The aim of this part of the work was to locate the biaxial strain in the (111) plane for which the density of Au (fcc) equals 18.56 g/cm³ within a tolerance of 0.02 g/cm³. The calculations were carried out with rSCAN in GPAW 26.7.0. Since runs are possible only at -1.5, -0.75, 0, +0.75 and +1.5 %, the answer is restricted to these values.

The search started from +1.5 %, which gives a value of 18.25 g/cm³. It is known that stretching a crystal usually lowers its density. As the current result was too low, this pointed to 0 % as the next setting, and the run there gave 18.40 g/cm³.

A straight line through the last two results reaches the target at about −1.60 %. The nearest available setting is −1.5 %, which gives 18.55 g/cm³. This result, 18.55 g/cm³ at −1.5 %, lies within the tolerance of the target, so the search ends after three runs.